# Finding the pressure that gives Si2GeSn (P3m1) a chosen mean nearest-neighbour distance

Using PBE in the unnamed code, we look for the pressure at which Si2GeSn (P3m1) reaches a mean nearest-neighbour distance of 2.430 Å, allowing a deviation of 0.002 Å. The calculations can only be run at the following settings: 0, 1, 2 and 4 GPa.

At 0 GPa, the starting point, the result is 2.453 Å. Our current result is too high. We know from physics that pressure usually brings the atoms closer together. This points to 2 GPa as the next setting, and the calculation gives 2.430 Å. This result is close enough to the target of 2.430 Å, and the search stops after two runs.